Which of 12 crystals that contain molybdenum has a formation energy of -2.578 eV/atom, within 0.040 eV/atom? The formation energy is calculated for one candidate at a time. The calculations use PBE in SIESTA.

Each candidate comes with a known mean atomic mass. The values are listed here.

```
candidate  structure  mean atomic mass (u)
FeMo6Se8         R-3                  84.2
TiWMoC2          R3m                  70.3
WMoN2           Pmm2                  77.0
TiMoS4          Cmmm                  45.3
CsScMo2O8      P-3m1                  41.5
AgIrRuMo        P3m1                 124.3
WMoC           I-4m2                  97.3
ReMoN2O2          Pc                  57.0
RuMoN2      P6_3/mmc                  56.3
CoNiMoSi6       Imm2                  42.5
RuMoN2          R-3m                  56.3
Re3Mo           Pmm2                 163.6
```

Earlier results cover crystals that contain molybdenum. In them, the formation energy is mostly higher where the mean atomic mass is higher. This helps decide which candidate to try. Start with TiMoS4. The calculation gives -0.887 eV/atom. Too high. The next candidate needs a lower mean atomic mass. That is CsScMo2O8, at 41.5 u. Its result is -2.580 eV/atom. This is the crystal we were looking for.